**Searching films with (100) faces for a crystal of given surface energy**

I looked for a crystal among 12 films with (100) faces whose surface energy is 0.98 J/m² to within 0.07 J/m², computing one at a time with PET-OMAD-S+D3(BJ) in UPET. Earlier calculations give the mean nearest-neighbour distance of each candidate:

```
candidate	crystal structure	film	mean nearest-neighbour distance (Å)
HfO2(100)	P4_2/nmc	5.3 Å	2.0631
Al3Ga2As3P2(100)	Imm2	6.0 Å	2.3670
CaTa2O6(100)	P4_2/mnm	9.8 Å	1.9493
In3SbAsP(100)	Imm2	8.9 Å	2.6029
AlB2N3(100)	Imm2	5.5 Å	1.5498
ZnCdHgTe3(100)	Imm2	4.5 Å	2.6561
AlIn2SbAs2(100)	Imm2	8.7 Å	2.5627
Sr2Ca2SiGe(100)	Pmn2_1	9.8 Å	2.9567
Al4GaP5(100)	Imm2	5.8 Å	2.3246
Na3VO4(100)	I-42m	7.5 Å	1.8874
AlGa2P3(100)	I-4m2	3.9 Å	2.2870
Zn3Se2S(100)	Cmc2_1	17.6 Å	2.3295
```

Going by past results for films with (100) faces, those with a larger mean nearest-neighbour distance mostly show a lower surface energy, and the candidate is chosen accordingly.

First up: CaTa2O6(100), giving 1.28 J/m². Since the value is too high, the next candidate is HfO2(100), whose mean nearest-neighbour distance is larger (2.0631 Å). Result: 2.33 J/m². HfO2(100) breaks the rule of thumb and moves away from the target. The mean nearest-neighbour distance isn't everything. Since the value is too high, the next candidate is Sr2Ca2SiGe(100), whose mean nearest-neighbour distance is larger (2.9567 Å). Result: 0.98 J/m². So this one matches 0.98 J/m², and the search ends here.